We look for the share of Te replaced by S that gives PbTe (rock salt) a bulk modulus of 51.2 GPa, to within 0.7 GPa. Each run is a PBEsol calculation in Quantum ESPRESSO. Each run must use one of the listed settings. These are 0, 25, 50, 75 and 100 %.

The first run, at 25 %, gives 48.2 GPa. Below target. To learn which way to move, a second run is made at 0 %. It gives 45.3 GPa. By a straight line through the last two points, the target lies at about 51 %. The run at 50 %, the nearest setting, gives 51.7 GPa. That is close enough to 51.2 GPa. The search stops after three runs.